# Search over pressure for the minimum direct gap of ScGe3H3O6 (R3m)

Search over pressure for ScGe3H3O6 (R3m). Goal: minimum direct gap = 2.158 eV within 0.010 eV. Runs: PBEsol, VASP. Runs are available only at 0, 1.5, 3 and 6 GPa.

Run 1, at 6 GPa: 1.938 eV.

Result of the first run is below the target. That run already sat at the limit of the range, so the search can only move one way. 1.5 GPa gives 2.084 eV.

A line through the last two results gives about -0.8 GPa. Nearest setting is 0 GPa, result 2.161 eV.

The result is close enough to 2.158 eV. Search ends.